Selecting a crystal from crystals of space group Cmc2_1 by its band gap

Using rVV10 in the unnamed code, I calculate the band gap of 11 crystals of space group Cmc2_1 one at a time until one reaches 0.27 eV within 0.05 eV.

I list below the known volume per atom of the candidates, as obtained in earlier calculations.

| candidate | volume per atom (Å³) |
|---|---|
| PNF2 | 13.66 |
| GaInSeS2 | 24.27 |
| ScInTe3 | 33.87 |
| In2S3 | 24.72 |
| BaSnO2 | 19.71 |
| GeSnO2 | 17.08 |
| GaInO3 | 12.95 |
| SnPbO2 | 18.82 |
| CdSnO2 | 15.86 |
| In2Te3 | 35.28 |
| SrSnO2 | 17.55 |

For crystals of space group Cmc2_1, earlier results link a larger volume per atom to a lower value of band gap in most cases. I pick candidates with this in mind.

For PNF2, the first candidate, the band gap comes out as 5.40 eV. Above the target. A crystal with a larger volume per atom comes next, In2Te3 with 35.28 Å³, giving 0.00 eV. The straight line through the last two results crosses the target at a volume per atom near 34.20 Å³. The nearest candidate still open is ScInTe3, with 33.87 Å³, and its result is 0.30 eV. This crystal meets the target, and I end the search.